Calculations with rSCAN in VASP 6.6.1, made for one candidate at a time, are to find which of 13 crystals that contain indium has a band gap of 0.81 eV, within 0.20 eV. Relaxation of the crystal structures had been done with r2SCAN before the present calculations.

The following table gives the known mean atomic mass of every candidate.

```
candidate            mean atomic mass (u)
AlGaIn2As2N2 (Pm)                      63
In2AgAu4Sn (Pmm2)                     156
LuInSi2O7 (C2)                         42
Sr3Zr3In2C2 (P-4m2)                    79
Y2ScInO6 (R3)                          43
In2O3 (Pnma)                           56
AlIn7N8 (Pm)                           59
Ga4In2Sb3N3 (Cm)                       76
KInBr2 (P-3m1)                         78
Al3InBP5 (Cm)                          36
In6Sb2P3N (P3m1)                       87
In6Sb5As (Cm)                         114
In2CdS4 (I-4)                          67
```

Among crystals that contain indium, a higher mean atomic mass has mostly gone together with a smaller band gap in earlier results, and the choice of candidates follows this trend.

The calculation for the first candidate, Ga4In2Sb3N3, yields 0.00 eV. To raise the value, a crystal with a lower mean atomic mass is needed. AlIn7N8, with 59 u, gives 0.37 eV. This is too low, so a crystal with a lower mean atomic mass comes next: In2O3, with a mean atomic mass of 56 u. It gives 0.85 eV. The value matches 0.81 eV within the tolerance, so this is the crystal sought.